A search among crystals that contain antimony for a specified density

Which of 13 crystals that contain antimony has a density of 4.82 g/cm³, within 0.20 g/cm³? The density is calculated for one candidate at a time with MACE-MPA-0 in MACE.

The mean atomic mass of each candidate is already known and is listed below.

```
candidate      structure  mean atomic mass (u)
Ni3Sb              Fm-3m                    74
Y2Ni2BiSb            R3m                   104
Ga3In2Sb2As3          Cm                    91
ScBSb2                Cm                    75
Al2Ga6SbAs7         P3m1                    70
Sr6Li2SbAsO12        R-3                    42
AuPdSn4Sb4          C222                   127
TlSb2             P6/mmm                   149
Al3InSb2As2         Cmm2                    74
Al3SbP2             P3m1                    44
CuSn8Sb             C222                   113
Al5Sb4As             I-4                    70
In2SbAs             R-3m                   107
```

For crystals that contain antimony, previous results indicate that the density is mostly higher where the mean atomic mass is higher. The choice of candidates is guided accordingly. For the first candidate, Ni3Sb, the density comes out as 9.54 g/cm³. The value lies above the target. Moving to a lower mean atomic mass, the next choice is Sr6Li2SbAsO12 (mean atomic mass: 42 u), with the result 4.98 g/cm³. Since the value is sufficiently close to the target of 4.82 g/cm³, this is the crystal that was being looked for. The search required two runs.